Sought is the biaxial strain in the (100) plane at which SrCaFe2O6 (P4/mmm) has a density of 4.916 g/cm³, within 0.020 g/cm³. Calculations with PBE in VASP are used. Calculations can be carried out only at -3, -1.5, 0, +1.5 and +3 %.

A first run is made at 0 %, giving 5.005 g/cm³. It is known that stretching a crystal usually lowers its density. With the current value too high, +3 % was therefore chosen next, and 4.830 g/cm³ was obtained. Linear estimation from the last two runs gives about +1.5 %. The run is made at +1.5 %, the closest available, with the result 4.918 g/cm³. This is within the tolerance, and the search ends.

The table below gives every run described above, in the sequence in which the runs were carried out.

```
strain (%)  density (g/cm³)
0                     5.005
3                     4.830
1.5                   4.918
```